## Strain along [001] under uniaxial stress that gives Al2NiRh (P4/mmm) the wanted volume per atom

Calculations with MACE-MPA-0 in MACE 0.3.16 are used to find a suitable strain along [001] under uniaxial stress for Al2NiRh (P4/mmm). The target is a volume per atom of 12.782 Å³. The tolerance is 0.009 Å³. The available settings are limited to -1.2, 0, +1.2 and +2.4 %.

The starting setting is 0 %. The calculated value there is 12.803 Å³. The current value is too high. It is known that stretching a crystal usually gives it more volume. The search therefore moves to -1.2 %, which gives 12.757 Å³. The search ends without a match. The settings -1.2 % and 0 % are adjacent, and their results bracket the target of 12.782 Å³. Neither is close enough. The nearest result is 12.803 Å³, from 0 %. Interpolating linearly between them gives about -0.5 %.